At what share of Ga replaced by Al does GaCdAsS (R3m) attain a lattice parameter c of 20.0012 Å, to within 0.0070 Å? Calculations with PBEsol in the unnamed code are used to answer this. Calculations are available only at the following settings: 0, 25, 50, 75 and 100 %.

The first run, at 75 %, gives 19.9606 Å. This is below the target, and a single run does not show in which direction to move. A second run is therefore made at 100 %, giving 19.9217 Å. According to a linear estimate based on the last two runs, the target should be met at about 49 %. At 50 %, the nearest setting that can be used, the result is 19.9968 Å. This is within the tolerance around the target, and no further runs are needed. The search required three runs in total.